### Search among crystals of space group P4/nmm for a target maximum instantaneous d-shell moment

Goal: find among 11 crystals of space group P4/nmm a crystal whose maximum instantaneous d-shell moment is 1.01 μB, within 0.04 μB. Each candidate was calculated separately with PBEsol+DMFT in w2dynamics 1.1.5 on the bands of Quantum ESPRESSO 7.5. All calculations started from structures that had been relaxed with r2SCAN. The DMFT results are for the paramagnetic state at 600 K.

The maximum lasting d-shell moment of each candidate was already known from earlier calculations and is listed below.

<table>
<tr><th>candidate</th><th>max. lasting moment of a d shell (μB)</th></tr>
<tr><td>SrMnPF</td><td>4.43</td></tr>
<tr><td>TiVAs</td><td>0.26</td></tr>
<tr><td>NbCrN</td><td>0.12</td></tr>
<tr><td>TaNi</td><td>0.04</td></tr>
<tr><td>AlCoGe</td><td>0.12</td></tr>
<tr><td>TaVSi</td><td>0.51</td></tr>
<tr><td>ZrCoBC</td><td>0.13</td></tr>
<tr><td>NiRu</td><td>0.16</td></tr>
<tr><td>TaPd</td><td>0.00</td></tr>
<tr><td>TiWSi4</td><td>0.14</td></tr>
<tr><td>VAu</td><td>0.75</td></tr>
</table>

Earlier results had shown that, for crystals of space group P4/nmm, the maximum lasting d-shell moment and maximum instantaneous d-shell moment mostly rise together, a larger maximum lasting d-shell moment going with a larger maximum instantaneous d-shell moment. This informed the choice.

The first candidate was TaVSi, and its maximum instantaneous d-shell moment came out as 1.99 μB.

Too high. The next candidate, TaPd, had a smaller maximum lasting d-shell moment of 0.00 μB and came out at 0.82 μB.

Since the result was too low, we chose TiVAs, with a larger maximum lasting d-shell moment (0.26 μB). Its result was 1.95 μB.

Since the result was too high, we chose TaNi, with a smaller maximum lasting d-shell moment (0.04 μB). Its result was 1.04 μB.

The result was within the tolerance, and the search ended with this crystal.